Among 9 crystals that contain nitrogen, the task is to find a crystal whose effective electron mass is 0.34 mₑ to within 0.01 mₑ. The effective electron mass is calculated with revPBE+D3(BJ), in CP2K, candidate by candidate. The crystal structures had been relaxed beforehand with PBEsol.

Below is the band gap of each candidate, taken from earlier calculations.

```
candidate	structure	band gap (eV)
Ba3SrSi4N8	Cm	3.03
Li4HN	I4_1/a	2.20
GaInN2	Cm	0.57
Al4GaInN6	P3m1	1.58
Si3Ge3N8	R3	3.14
SrSiN2	Cmce	2.79
Si3GeSn2N8	Pm	2.20
Zn2SiGeN4	Pc	2.85
BaSr3Si4N8	Cm	2.92
```

In crystals that contain nitrogen, as earlier results show, a larger effective electron mass mostly accompanies a larger band gap. The search uses this as a guide. Starting with GaInN2, the calculated effective electron mass is 0.08 mₑ. Too low, so the search moves to a larger band gap and takes Li4HN, with 2.20 eV. The result is 0.62 mₑ. A linear estimate from the last two results places the target near a band gap of 1.35 eV. The closest remaining candidate is Al4GaInN6, at 1.58 eV, which gives 0.34 mₑ. Close enough to 0.34 mₑ, so this crystal is the one looked for.